The mean nearest-neighbour distance of Pb2SeS (R-3m) is to be brought to 3.031 Å, within 0.001 Å. The required biaxial strain in the (0001) plane is found by runs with PW91, done in Quantum ESPRESSO. Only the settings 0, +0.5, +1 and +1.5 % are available for runs.

The first run is made at +1.5 %. It gives 3.047 Å. The present value is too high. The side to search is set by a known relation: stretching a crystal usually moves its atoms apart. Accordingly +1 % is used. It yields 3.041 Å.

By a linear estimate, about +0.17 % is needed. This is rounded to 0 %. There, 3.031 Å is obtained. The tolerance is met, so no further runs are needed.